# Identifying a crystal with a specified mean nearest-neighbour distance among crystals of space group I4/mmm that contain ruthenium

Which of 13 crystals of space group I4/mmm that contain ruthenium has a mean nearest-neighbour distance of 2.70 Å, within 0.02 Å? Candidates are calculated one at a time with PET-OMat-S in UPET 0.3.1.

The mean atomic mass of each candidate is already known and is listed below.

| candidate | mean atomic mass (u) |
|---|---|
| Cu2Ru | 76 |
| AgRu3 | 103 |
| RuSi2 | 52 |
| Co2NiRuSi8 | 42 |
| Al2CoRu | 53 |
| Co2RuSi6 | 43 |
| Al8CoNiPt2Ru4 | 70 |
| Sr3Ru2O7 | 48 |
| Hf2RuN3 | 83 |
| Sr2RuO4 | 49 |
| SrRu2As2 | 88 |
| LaRu2As2 | 98 |
| NiAgRu2 | 92 |

Earlier results for crystals of space group I4/mmm that contain ruthenium show that those with a higher mean atomic mass mostly have a larger mean nearest-neighbour distance. This was used to guide the choice.

The first calculation is for Cu2Ru and gives 2.55 Å. The value is under the target. Next is NiAgRu2, whose mean atomic mass is higher, at 92 u. The result is 2.62 Å. Too low a value calls for a higher mean atomic mass. The next candidate, AgRu3 with 103 u, gives 2.71 Å. Since the result agrees with 2.70 Å, this crystal is the one that was looked for.